Which of 13 crystals that contain antimony has an estimated Vickers hardness of 3.35 GPa, to within 0.09 GPa? We calculate the estimated Vickers hardness one candidate at a time with SevenNet-0 in SevenNet.

From earlier calculations, the candidates have the following formation energies.

```
candidate     structure  formation energy (eV/atom)
Al4SbAs2P           R3m                     -0.4216
Al12SbAs2P9          Cm                     -0.5686
Al3In3SbAs4P         Cm                     -0.3321
In4SbP3            Amm2                     -0.1502
Al4BSb2As3         Imm2                     -0.1795
AlInSbAs           P3m1                     -0.2198
AlGa2SbAs2         P3m1                     -0.3053
In3SbAs2             Cm                     -0.1845
AlGa2InSb4          R3m                     -0.1373
In6SbAs4P            Cm                     -0.1991
In5Sb3P2          I-4m2                     -0.1154
AlIn2SbAs2         Imm2                     -0.2389
Al6Sb2AsP3           Pm                     -0.4239
```

Earlier work on crystals that contain antimony shows that their estimated Vickers hardnesses mostly fall as their formation energies grow, so the formation energy of a candidate is a fair guide to its estimated Vickers hardness.

The search begins with In5Sb3P2. Its calculated estimated Vickers hardness is 1.90 GPa. We need a higher value, so we choose AlGa2SbAs2 with its lower formation energy of -0.3053 eV/atom. It gives 3.36 GPa. The search ends here, since this crystal is the one sought.